Matching a target mean nearest-neighbour distance in GaInSe2 (single layer) through the biaxial strain in its plane

Which biaxial strain in its plane brings the mean nearest-neighbour distance of GaInSe2 (single layer) to 2.626 Å, give or take 0.001 Å? The calculations below, done with MACE-MPA-0 in MACE, settle it. The available runs are at 0, +0.75, +1.5 and +2.25 %, and computing at any other setting was not possible.

Starting at 0 %, the result is 2.605 Å.

Given that stretching a crystal usually moves its atoms apart and that the result is too low, +0.75 % is next. That run returned 2.612 Å.

The last two results, joined by a straight line, hit the target at roughly +2.25 %. So next is +2.25 %, giving 2.626 Å.

Close enough: the result is within tolerance, and three runs were needed in total.